Searching among crystals that contain indium for a set value of longitudinal speed of sound

This search covers 10 crystals that contain indium. The target is a longitudinal speed of sound of 6.818 km/s, within 0.100 km/s. SevenNet-0+D3(BJ) calculations in SevenNet are run for one candidate at a time.

The table below gives the mean nearest-neighbour distance of each candidate, taken from earlier calculations.

| candidate | mean nearest-neighbour distance (Å) |
|---|---|
| In2Pb2O5 (Ima2) | 2.18 |
| Al2GaInS6 (R3) | 2.39 |
| ScAl2InO6 (R3) | 1.93 |
| Al2Ga2InP5 (Imm2) | 2.38 |
| Al2Ga3InN6 (P31m) | 1.93 |
| YScInN3 (P3m1) | 2.31 |
| GaIn4Sb3As2 (Cm) | 2.66 |
| ScGa2InO6 (R3) | 1.99 |
| Ga2InBiO6 (P-3m1) | 2.03 |
| Al2In4AsPN4 (Cm) | 2.09 |

For crystals that contain indium, earlier results link the mean nearest-neighbour distance and the longitudinal speed of sound. Where the mean nearest-neighbour distance is larger, the longitudinal speed of sound is mostly lower. This guides the selection.

1. The first candidate is Al2GaInS6. Its longitudinal speed of sound comes out as 5.845 km/s.
2. The target is higher than this result. A candidate with a smaller mean nearest-neighbour distance is therefore chosen. YScInN3, at 2.31 Å, gives 6.456 km/s.
3. From a linear estimate through the last two points, the target lies at a mean nearest-neighbour distance of about 2.26 Å. In2Pb2O5, at 2.18 Å, comes closest and returns 3.709 km/s.
4. For In2Pb2O5, the result went the wrong way. The mean nearest-neighbour distance alone does not determine the outcome. Since the value is too low, we choose ScAl2InO6, with a smaller mean nearest-neighbour distance of 1.93 Å, and obtain 7.681 km/s.
5. A straight line through the last two results puts the target at a mean nearest-neighbour distance of about 1.98 Å. Of the crystals left, ScGa2InO6 comes nearest with 1.99 Å, and it gives 6.837 km/s.

This matches the target of 6.818 km/s within the tolerance. It is the crystal that was sought.